The question is at which pressure the mean nearest-neighbour distance of Cr2SI2O (Pmm2) reaches 2.3466 Å, within 0.0010 Å. Calculations with rev-vdW-DF2 in VASP 6.6.1 answer it. The calculations cover only the settings 0, 1, 2 and 3 GPa.

The first run, at 1 GPa, gives 2.3544 Å. The next run uses 3 GPa and gives 2.3395 Å. This choice follows from the last result, which was too high, and from the fact that pressure usually brings the atoms closer together. By a linear estimate from the last two runs, the target lies at about 2.0 GPa. The next run is at 2 GPa, the closest setting. It gives 2.3468 Å. This is within the tolerance. The search ends here.